The target is a lattice parameter a of 7.1305 Å for FeNi6Pt (Fm-3m), with a tolerance of 0.0030 Å. The share of Ni replaced by Co is varied between runs, each calculated with EAM in LAMMPS 22 Jul 2025. At settings other than 0, 16.7, 50, 83.3 and 100 %, no runs could be done.

The search begins at 100 %, where the result is 7.1438 Å. The first run was made at one end of the available range of settings, and its value was too high. Only settings on one side therefore remain, and the next run, at 50 %, gives 7.1085 Å. A linear estimate from the last two results places the target near 81 %. The run is made at 83.3 %, the closest available setting, and yields 7.1320 Å. The result therefore agrees with the target of 7.1305 Å within the tolerance, and no further run is needed.